This section looks for the share of O replaced by S at which the volume per atom of MgZnCdO3 (Cmc2_1) comes to 14.90 Å³ (to within 0.50 Å³). The calculations use PBE+D3(BJ) in SIESTA. Runs are possible at 0, 16.7, 66.7, 83.3 and 100 % and at no other settings.

The search starts at 100 %. The result there is 22.63 Å³. With the first setting already at the limit of the range and its result too high, every remaining candidate lies on one side. Next in line is 66.7 %, with a result of 18.40 Å³. A straight line through the last two runs reaches the target at about 39 %. The nearest available setting is 16.7 %, which gives 14.85 Å³. The value lies inside the tolerance, so the search finishes with three runs.

The table below lists every run described above, in the order in which it was carried out.

```
share replaced (%)  volume per atom (Å³)
100                                22.63
66.7                               18.40
16.7                               14.85
```